For HfPbO3 (cubic perovskite), the question is which pressure yields a density of 10.768 g/cm³ within 0.040 g/cm³. Calculations with r2SCAN, carried out in VASP, provide the answer. Calculations are available only at the following settings: 0, 4, 8 and 16 GPa.

At 0 GPa, the initial run returns 10.373 g/cm³. The current value is too low, and the physics offers a clear guide here: pressure raises the density. Following this, the search turns to 4 GPa, where the value is 10.589 g/cm³. From a linear estimate based on the last two runs, the target should lie near 7.3 GPa. A run at the nearest available setting, 8 GPa, gives 10.792 g/cm³. The value falls within the tolerance, and the search stops here, having used three runs.